Determination of the share of Cu replaced by Ag that yields a prescribed formation energy in Cu3TeS3Cl (R3m)

Calculations with PBE in VASP 6.6.1 are used to find the share of Cu replaced by Ag for which Cu3TeS3Cl (R3m) attains a formation energy of −0.191 eV/atom, to within 0.003 eV/atom. The settings considered here are restricted to 0, 33.3, 66.7 and 100 %.

Starting at 0 %, the calculation gives −0.226 eV/atom.
The first calculation used the setting at one end of the range and gave a value below the target. The search was accordingly restricted to the remaining side, where 33.3 % yielded −0.208 eV/atom.
A straight line through the last two runs reaches the target at about 65 %. The nearest available setting, 66.7 %, gives −0.190 eV/atom.
With this value, the target of −0.191 eV/atom is met within the tolerance, so the search was ended after three runs.